The question addressed here was at which strain along [11-20] under uniaxial stress the uniaxial stress of AlBP2 (R3m) would equal 1.3 GPa to within 0.3 GPa. It was answered with PET-OMat-S calculations in UPET 0.3.1. The grid of settings comprised -2, -1, +1 and +2 % only.

A first calculation was made at -1 % and gave -1.7 GPa. Because more stretching needs more tensile stress, and the result up to that point was too low, +2 % was chosen next. It gave 3.0 GPa. A linear estimate from the last two runs placed the target near +0.9 %, so the next run was made at +1 %, the closest available setting. It gave 1.5 GPa. This lay close enough to the target of 1.3 GPa, and the search stopped after three runs.

For reference, the runs were collected in the table below, arranged in the sequence in which they were made.

```
strain (%)  uniaxial stress (GPa)
-1                           -1.7
2                             3.0
1                             1.5
```